This entry records a search among 11 crystals that contain aluminium for a formation energy of -3.124 eV/atom, within 0.100 eV/atom. I run PW91 in SIESTA for one candidate at a time. Below is the mean nearest-neighbour distance of each candidate, taken from earlier calculations.

| candidate | mean nearest-neighbour distance (Å) |
|---|---|
| Al3NiCu (P3m1) | 2.45 |
| YAlO3 (R-3c) | 1.98 |
| AlNi (CsCl type) | 2.51 |
| Sc4AlInIr2 (Pmmm) | 2.86 |
| Ti4AlN3 (P6_3/mmc) | 2.19 |
| LuZnAlPd (F-43m) | 2.83 |
| AlInO3 (R3c) | 1.95 |
| CaZrAl2O6 (P4/mmm) | 1.99 |
| AlGaO3 (R-3c) | 1.87 |
| AlMo3 (Immm) | 2.67 |
| Sr3AlN3 (P6_3/m) | 2.17 |

In earlier results for crystals that contain aluminium, the mean nearest-neighbour distance and the formation energy mostly rise together, with a larger mean nearest-neighbour distance usually meaning a higher formation energy. This guides my choice. The first candidate is YAlO3, and its formation energy comes out as -3.426 eV/atom. To bring the value up I go to a larger mean nearest-neighbour distance: CaZrAl2O6 at 1.99 Å gives -3.159 eV/atom. I stopped here, since this crystal fits the target of -3.124 eV/atom.